Picking one of the crystals that contain oxygen by its band gap

We have 14 crystals that contain oxygen. We want one with a band gap of 2.929 eV, give or take 0.300 eV. Each candidate is calculated separately with evGW0@r2SCAN in VASP 6.6.1. Before these calculations, the structures were relaxed. The method used for that step was r2SCAN. Before starting, look at the mean atomic mass. The table gives it for all candidates.

<table>
<tr><th>candidate</th><th>structure</th><th>mean atomic mass (u)</th></tr>
<tr><td>TiGe3O8</td><td>P-4m2</td><td>32.81</td></tr>
<tr><td>Hf3GeO8</td><td>Cmmm</td><td>61.34</td></tr>
<tr><td>MgO</td><td>P4_2/mnm</td><td>20.15</td></tr>
<tr><td>CaZnC2O6</td><td>R-3</td><td>22.55</td></tr>
<tr><td>TiRuO3</td><td>R3c</td><td>39.39</td></tr>
<tr><td>GaInCdO4</td><td>R3m</td><td>51.56</td></tr>
<tr><td>TiO2</td><td>Fd-3m</td><td>26.62</td></tr>
<tr><td>Al2O3</td><td>Cmc2_1</td><td>20.39</td></tr>
<tr><td>Mg2Al3GaO8</td><td>Cm</td><td>23.38</td></tr>
<tr><td>BiSbSeO2</td><td>Cmmm</td><td>88.34</td></tr>
<tr><td>ScTaO4</td><td>C2/c</td><td>48.32</td></tr>
<tr><td>LiTaO3</td><td>R3c</td><td>47.18</td></tr>
<tr><td>LaYIn2O6</td><td>P4/mmm</td><td>55.35</td></tr>
<tr><td>Ga2O3</td><td>R-3c</td><td>37.49</td></tr>
</table>

For crystals that contain oxygen, a higher mean atomic mass mostly goes with a smaller band gap. Earlier results show this. It helps us pick the next candidate.

1. Our first choice is CaZnC2O6. For it we obtain 7.687 eV.
2. The value lies above the target. The next candidate should have a higher mean atomic mass. Hf3GeO8 has 61.34 u, and it gives 2.864 eV.

Here we have found the crystal we were looking for. No more candidates need checking.